**Finding the strain along [11-20] under uniaxial stress that gives Al4Se3S (P3m1) a target uniaxial stress**

At which strain along [11-20] under uniaxial stress does the uniaxial stress of Al4Se3S (P3m1) come to -0.866 GPa, within 0.090 GPa? To answer this, PBE+D3(BJ) calculations are run in the unnamed code at several settings. Only the settings -1, -0.5, +0.5 and +1 % can be computed.

The search starts at +1 %, where the result is 0.860 GPa. The current result is too high. Since more stretching needs more tensile stress, the next setting is chosen on the side that corrects this, which is -0.5 %. It gives -0.456 GPa. From the last two runs, a linear estimate puts the target at about -0.97 %. The run is made at -1 %, the nearest available setting, and gives -0.916 GPa. The search is complete after three runs, because this value is within the tolerance.